I looked for the biaxial strain in the (001) plane that brings the minimum direct gap of ScInCu2O4 (C2/m) to 1.483 eV, within 0.009 eV, using LDA in Quantum ESPRESSO and trying one setting after another. I should add that I can only run the calculations at -3, -2, -1 and 0 % and at nothing in between.

My starting point was 0 %, and the result there was 1.355 eV. Since the starting run sat at the extreme end of the range and its result was already too low, the search could only move the other way. I tried -2 % next and got 1.482 eV. Since this lies within the tolerance, the search was complete after two runs.